To find at which pressure the mean nearest-neighbour distance of Y2MgGeS6 (P-6m2) comes to 2.424 Å, within 0.005 Å, we ran calculations with PBE in Quantum ESPRESSO 7.5. The available settings are limited to 0, 2, 4 and 8 GPa, and no runs are possible between or beyond them.

A first run at 0 GPa gives 2.527 Å. The value so far is too high. Since pressure usually brings the atoms closer together, the next run moves to 2 GPa, which gives 2.493 Å. The value approached the target without reaching it, so the next run moves on to 4 GPa. It gives 2.465 Å. From the last two runs, a linear estimate places the target near 6.9 GPa. The run at 8 GPa, the nearest available setting, gives 2.421 Å. That is within the accepted range of the target, so the search finishes here.